### Searching among crystals that contain copper for a given transverse speed of sound

I wanted to find out which of 13 crystals that contain copper had a transverse speed of sound of 2.852 km/s, within 0.060 km/s. The candidates were calculated one at a time with SevenNet-l3i5 in SevenNet. The following table gives the mean nearest-neighbour distance of the candidates, which had been calculated earlier.

```
candidate,mean nearest-neighbour distance (Å)
Ga3InCu4O8 (P-3m1),1.911
Al5CoCu (Cm),2.512
Fe7Cu (Fm-3m),2.565
Cu2HgSnSe4 (I-4),2.491
Ce2CuO4 (I4/mmm),2.205
MnCoCu3Pd3 (P-4m2),2.634
Al3In2CuO8 (Cm),1.901
NiCuIrRu (P4mm),2.543
Co3Cu3Sn2 (Amm2),2.572
CdCu2SnO4 (P-3m1),1.935
Cu5AuSn2 (Pmm2),2.666
TiCdCu2Se4 (I-42m),2.474
CaCuSe2 (P4/mmm),2.605
```

Earlier results showed a trend for crystals that contain copper: those with a larger mean nearest-neighbour distance mostly had a lower transverse speed of sound. This guided which candidate was tried. For the first candidate, Cu2HgSnSe4, the transverse speed of sound was 1.606 km/s. To bring the value up, a candidate with a smaller mean nearest-neighbour distance was needed. The choice was Al3In2CuO8, at 1.901 Å, and its result was 3.149 km/s. A linear estimate based on the last two results gave a mean nearest-neighbour distance of about 2.015 Å. The closest remaining candidate, CdCu2SnO4 at 1.935 Å, gave 1.952 km/s. Because the result was too low, the search turned to a smaller mean nearest-neighbour distance. Ga3InCu4O8, with a mean nearest-neighbour distance of 1.911 Å, gave 2.841 km/s. This matched the target of 2.852 km/s, and the search was stopped.